Target: a mean nearest-neighbour distance of 1.9534 Å for Co2CuBiO4 (C2/m), within 0.0030 Å. Setting varied: pressure. Method: PBEsol in the unnamed plane-wave code. Values are available at 0, 5, 10, 15 and 20 GPa. Other settings have no entries.

We start at 0 GPa. This gives 1.9681 Å. Because pressure usually brings the atoms closer together, a value that is too high calls for a move to 10 GPa. The run with 10 GPa gives 1.9371 Å. By a straight line through the last two points, the target lies at about 4.7 GPa. Nearest setting: 5 GPa. Result: 1.9514 Å. This matches the target of 1.9534 Å within the tolerance. The search stops after three runs.